## Screening crystals that contain tungsten for a target phonon-limited resistivity at 300 K

Which of 12 crystals that contain tungsten has a phonon-limited resistivity at 300 K of 20.8 μΩ cm, within 0.9 μΩ cm? The phonon-limited resistivity at 300 K is calculated with PBEsol in the unnamed code, one candidate at a time.

We begin from earlier calculations, which give the following Drude plasma energy for the candidates.

```
candidate	structure	Drude plasma energy (eV)
Ru2WMo	P4/mmm	8.71
WMoSiGe	P3m1	3.60
TiTaW2	P4mm	6.76
W2Mo	P-3m1	7.99
VWSi2Ge2	P4/mmm	3.29
WMoGe	R3m	3.83
Nb2W	I4/mmm	7.75
AgIrWMo	Pmm2	4.75
TiWGe4	P4/mmm	4.54
WMoC	I4_1md	4.84
NbW2	I4/mmm	7.14
W3Mo2	R-3m	7.93
```

Among crystals that contain tungsten, a higher Drude plasma energy mostly goes with a lower phonon-limited resistivity at 300 K, according to earlier results. We use this to choose the next candidate.

1. For the first candidate, Ru2WMo, the calculation gives 13.5 μΩ cm.
2. Too low. A lower Drude plasma energy should help, so the next candidate is Nb2W, with a Drude plasma energy of 7.75 eV. It gives 9.2 μΩ cm.
3. The rule of thumb fails for Nb2W, whose result moved away from the target. So the Drude plasma energy is not the whole story. We continue the search. Since the value is too low, we choose TiTaW2, whose Drude plasma energy is lower, at 6.76 eV. Its result is 17.0 μΩ cm.
4. This is too low, so the next candidate should have a lower Drude plasma energy: WMoC, with 4.84 eV. It gives 21.2 μΩ cm.

The search is therefore complete after four runs, and this crystal is the answer.